**A target minimum direct gap among crystals that contain gallium**

Task: among 11 crystals that contain gallium, find one whose minimum direct gap is 0.98 eV, within 0.10 eV. Candidates are computed one after another. We use LDA in GPAW. From earlier calculations we have the following volumes per atom.

```
candidate   structure  volume per atom (Å³)
GaB2As2P         P3m1                  15.4
Al2GaSb2P        P3m1                  25.2
Ga3AlAs4        I-42m                  22.3
ScGaN2         P4/nmm                  10.1
GaAlN2          I-42d                  10.9
ZnGaPS            R3m                  19.4
YGaN2            R-3m                  11.5
GaCuTeSe   I2_12_12_1                  23.4
GaInP2          P-4m2                  22.2
LiGaO2           R-3m                   8.7
Y3ScGa2N6        C2/m                  11.8
```

Among crystals that contain gallium, a larger volume per atom mostly goes with a smaller minimum direct gap. Earlier results show this. We use it to pick the next candidate.

The first calculation is for GaAlN2. It yields 3.03 eV. The result lies above the target. So we move to a larger volume per atom. ZnGaPS, with 19.4 Å³, gives 1.72 eV. The linear estimate from the last two results is a volume per atom of about 24.2 Å³. The closest remaining candidate is GaCuTeSe, with 23.4 Å³. Its result is 0.15 eV. The last two results define a straight line. It reaches the target at a volume per atom of roughly 21.3 Å³. The nearest candidate left is GaInP2, at 22.2 Å³, which gives 0.93 eV. This crystal is the one we were looking for. The search ends.